The question considered here is the pressure at which YNiSb (half-Heusler) attains a volume per atom of 19.986 Å³, with a tolerance of 0.050 Å³. Calculations with PBEsol, carried out in SIESTA 5.4.2, are used to answer it. Calculations are available only at 0, 1.5, 3 and 4.5 GPa.

The search begins at 4.5 GPa, where the result is 19.846 Å³. Pressure lowers the volume per atom, as is known. As the value so far is too low, the search continues with 3 GPa, which produces 20.082 Å³. The target of 19.986 Å³ lies between the results for 3 GPa and 4.5 GPa, which are neighbouring settings, but neither result is within the tolerance. The closer of the two is 3 GPa, with 20.082 Å³. Linear interpolation between the two results reaches the target at about 3.6 GPa.